Searching crystals of two elements for a target maximum zone-centre phonon frequency without LO shift

Which of 10 crystals of two elements has a maximum zone-centre phonon frequency without LO shift of 174.12 cm⁻¹, within 10.00 cm⁻¹? Each candidate is calculated in turn. The calculations use PET-OMat-S+D3(BJ) in UPET.

Each candidate already has a calculated mean nearest-neighbour distance. The values are as follows.

| candidate | structure | mean nearest-neighbour distance (Å) |
|---|---|---|
| InTe | P6_3/mmc | 2.8218 |
| SiS2 | I-42d | 2.1400 |
| HgTe | P3_221 | 2.7470 |
| ZnS | zinc blende | 2.3295 |
| SiS2 | P3_121 | 2.1405 |
| BaSe3 | P4/mbm | 2.8608 |
| SnO2 | rutile | 2.0803 |
| ZnTe | wurtzite | 2.6363 |
| Sb2Se3 | Pnma | 2.6924 |
| SiSe2 | rutile | 2.4081 |

Earlier results for crystals of two elements show a trend. Those with a larger mean nearest-neighbour distance mostly have a lower maximum zone-centre phonon frequency without LO shift. This guides the choice. The rule applies only to crystals of two elements.

The opening candidate is Sb2Se3, with a result of 214.20 cm⁻¹.

This lies above the target. The search moves to a larger mean nearest-neighbour distance. The candidate is HgTe (2.7470 Å), and it gives 167.20 cm⁻¹.

The match is found. The search ends here, after two runs.